### Tuning the volume per atom of TaVO5 (Cm) by strain along [100] under uniaxial stress

Which strain along [100] under uniaxial stress gives TaVO5 (Cm) a volume per atom of 13.04 Å³? The tolerance is 0.01 Å³. Runs with PET-OMAD-S in UPET 0.3.1 settle this. Each run must use one of the settings 0, +1.5, +3 and +4.5 %.

The first run, at +3 %, gives 12.97 Å³. It is known that stretching a crystal usually gives it more volume. The value reached so far is too low. The next run therefore uses +4.5 %. Its result is 13.03 Å³. This lies within the tolerance, and the search ends.